For AlGa2InO6 (Cm), we search for the biaxial strain in the (010) plane that brings the density to 5.232 g/cm³ within 0.010 g/cm³. Each run is a PBE calculation in VASP 6.6.1. For this question the available settings are -1, 0, +1 and +2 %. Intermediate values cannot be run.

A first run at 0 % yields 5.388 g/cm³. The result so far is too high, and stretching a crystal usually lowers its density. On that basis the search continues with +2 %, which returns 5.235 g/cm³. This is within the tolerance, so the search ends here.